We search 8 crystals that contain sulfur for one with a band gap of 3.8 eV within 0.1 eV, calculating band gap with PBEsol0 in PySCF 2.15.1 for one candidate at a time. Crystal structures were relaxed beforehand with r2SCAN.

The mean atomic mass of each candidate is known beforehand and listed below.

```
candidate     structure  mean atomic mass (u)
ZnS            wurtzite                    49
BaS           rock salt                    85
Cd3TeSeS           P3m1                    96
Pb3Se2S           P-3m1                   135
Cd2SeS           P4/mmm                    84
Rb2S       antifluorite                    68
MgS           rock salt                    28
CdS            wurtzite                    72
```

Candidates are ordered using a trend found earlier for crystals that contain sulfur, in which a higher mean atomic mass mostly goes with a smaller band gap.

Starting with Pb3Se2S, the band gap is 1.2 eV.

The last value lies below the target. Moving to a lower mean atomic mass, BaS (85 u) is calculated, and 3.9 eV is obtained.

The crystal therefore matches the target of 3.8 eV within tolerance, after two runs.